Using PBEsol in VASP, the pressure is varied until the volume per atom of MgAlInO4 (R3m) lies within 0.02 Å³ of 10.84 Å³. The available settings were limited to 0, 2, 4 and 6 GPa.

With the setting at 0 GPa, the first result is 11.20 Å³. The value so far is too high. Since pressure lowers the volume per atom, the next setting is 4 GPa, which gives 10.95 Å³. The last two runs, joined by a straight line, point to about 5.8 GPa. The run is made at 6 GPa, the nearest available setting, with a result of 10.83 Å³. That result lies close enough to 10.84 Å³, so no further run is needed.

All runs described above are listed below in the order in which they were made.

| pressure (GPa) | volume per atom (Å³) |
|---|---|
| 0 | 11.20 |
| 4 | 10.95 |
| 6 | 10.83 |